At what thickness of a film with (110) faces does the surface energy of Al2NiCu (P4/mmm) reach 1.463 J/m², within 0.005 J/m²? We answer this with calculations using PET-MAD-S 1.6 in UPET. Only the following settings are available for runs: 4.1, 6.2, 8.3 and 10.4 Å.

At 10.4 Å, the starting point, the result is 1.362 J/m². An initial calculation at the limit of the range gave a value below the target. Only settings in one direction are therefore left, and 8.3 Å follows with 1.364 J/m². Still short of the target, we go on in the same direction to 6.2 Å, which yields 1.388 J/m². The last step went the right way but not far enough, so we go further, to 4.1 Å. This gives 1.461 J/m². We have reached the target of 1.463 J/m² within the tolerance, which ends the search.